The aim here is to find the biaxial strain in the (010) plane at which the density of TiO2 (Pnma) reaches 2.64 g/cm³, to within 0.01 g/cm³. This was done with calculations using PET-OMAD-S in UPET 0.3.1. For this part of the report, the only settings that could be modelled were -1, 0, +1 and +2 %.

The search began with a run at −1 %, giving 2.71 g/cm³. It is known that stretching a crystal usually lowers its density. As the result up to this point was too high, this pointed towards 0 %, which gave 2.68 g/cm³. A linear estimate from the last two runs puts the target at roughly +1.3 %, so the next run was at +1 %, the closest setting available. It gives 2.64 g/cm³. This is within the tolerance, so the search ended here.